### Search over the share of Hf replaced by Zr for a specified lattice parameter b in Hf4CN3 (C2/m)

The aim here is to find the share of Hf replaced by Zr at which Hf4CN3 (C2/m) has a lattice parameter b of 3.1988 Å, within 0.0004 Å, using PET-OMAD-S calculations in UPET. The workflow supports runs at the following settings only: 0, 6.25, 12.5 and 25 %.

A first calculation at 25 % returns 3.2071 Å. The first run used a setting at the end of the available range, and its result was too high. Only settings on one side therefore remain, and the next to try is 6.25 %, which gives 3.2013 Å. This moves towards the target without reaching it. Continuing in the same direction, 0 % gives 3.1989 Å. This meets the target of 3.1988 Å within the tolerance, which concludes the search.